The aim is to find the pressure at which Ni2SbAs (P-6m2) has a lattice parameter c of 5.0229 Å, to within 0.0040 Å. Calculations use PBE in SIESTA. Calculations can be done at 0, 2, 4 and 8 GPa only.

A first calculation at 0 GPa yields 5.1103 Å. The value so far is too high. Since pressure usually shortens the lattice parameters, the next setting is 4 GPa. It gives 5.0694 Å. From a straight line through the last two points, the target lies at about 8.5 GPa. The run at 8 GPa gives 5.0209 Å. This value is within the tolerance of the target. The search took three runs in total.